### Determination of the strain along [010] under uniaxial stress at which Si9SnC2 (Cm) attains a given volume per atom

The question to be answered is at which strain along [010] under uniaxial stress the volume per atom of Si9SnC2 (Cm) reaches 16.911 Å³, within 0.010 Å³. It is answered by calculations with PBEsol in VASP. Only a limited set of settings is available for the calculations, namely -3, -2, -1 and 0 %.

First, the calculation is carried out at 0 %. The result is 17.178 Å³.

The next setting is fixed by the observation that stretching a crystal usually gives it more volume. As the present value is too high, the run is made at -1 %. It gives 17.087 Å³.

A straight line through the last two runs reaches the target at about -2.9 %. The nearest available setting is -3 %, which gives 16.907 Å³.

The required value, 16.911 Å³, is reproduced within the tolerance, and the search is concluded.